Searching point defects in crystals that contain cadmium for a given defect formation energy

Among 12 point defects in crystals that contain cadmium, I look for one with a defect formation energy of 5.44 eV, allowing 0.10 eV either way. Each candidate is calculated separately with SevenNet-0+D3(BJ) in SevenNet 0.13.0.

The table shows the outward shift of the neighbours of the candidates, taken from earlier calculations.

```
candidate,crystal structure,defect,mean outward shift of neighbours (Å)
Cd3SeS2,P3m1,"S vacancy (site 4 of 4), cell of 35 atoms",-0.17
ZnCdO2,R3m,"O vacancy (next to 3 Cd and 1 Zn), cell of 27 atoms",-0.18
Cd3Hg3TeSe5,P3m1,"Se vacancy (site 3 of 5), cell of 35 atoms",-0.49
MgZn4CdO6,P3m1,"Zn vacancy (site 1 of 4), cell of 35 atoms",0.32
Cd2SnO4,Pbam,"Cd vacancy, cell of 27 atoms",0.14
ZnCdSn2O6,R3,"Cd vacancy, cell of 39 atoms",0.03
KCdSb,P4/nmm,"Cd vacancy, cell of 23 atoms",0.00
ZnCdSe2,Pmc2_1,"Se vacancy (site 2 of 2), cell of 31 atoms",-0.02
Cd4TeSe3,P-43m,"Se vacancy, cell of 31 atoms",-0.03
Cd3Hg2Se2S3,R3m,"Se vacancy (next to 4 Cd), cell of 39 atoms",-0.35
Zn4CdS5,R3m,"Zn vacancy (site 4 of 4), cell of 29 atoms",-0.11
In2CdO4,spinel,"O vacancy, cell of 27 atoms",-0.02
```

Earlier results for point defects in crystals that contain cadmium show that those with a larger outward shift of the neighbours mostly have a higher defect formation energy. I use this to guide my choice.

I begin the search with the Se vacancy in ZnCdSe2 and obtain a defect formation energy of 2.83 eV.

Too low, so the next candidate should have a larger outward shift of the neighbours. I pick the Zn vacancy in MgZn4CdO6, with 0.32 Å, which gives 5.47 eV.

With this crystal I have found the one with 5.44 eV, after two runs in all.